This entry determines the strain along [0001] under uniaxial stress at which the density of AlGaSbAs (R3m) reaches 4.93 g/cm³, within 0.01 g/cm³, using LDA calculations in Quantum ESPRESSO. Runs exist for -2, -1, 0, +1 and +2 % only.

The search begins at 0 %, with a result of 4.87 g/cm³.

It is known that stretching a crystal usually lowers its density. With the current value too low, the next run uses −1 % and yields 4.90 g/cm³.

Drawing a straight line through the two latest results puts the target near −2.0 %. At −2 %, the nearest setting, the result is 4.93 g/cm³.

That result meets the target of 4.93 g/cm³ within the tolerance, so no further runs are needed.